Which strain along [010] under uniaxial stress gives Si5Ge6Sn (C2) the wanted mean nearest-neighbour distance

The question here is which strain along [010] under uniaxial stress brings the mean nearest-neighbour distance of Si5Ge6Sn (C2) to 2.4433 Å, within 0.0005 Å. I ran SevenNet-l3i5 in SevenNet 0.13.0 to find it. The available runs cover 0, +1, +2 and +3 % and nothing in between.

At 0 % the result is 2.4404 Å. At this point the value was too low, and it is known that stretching a crystal usually moves its atoms apart. Following that, I tried +1 %, which gave 2.4436 Å. That is within the tolerance, so I ended the search here after two runs.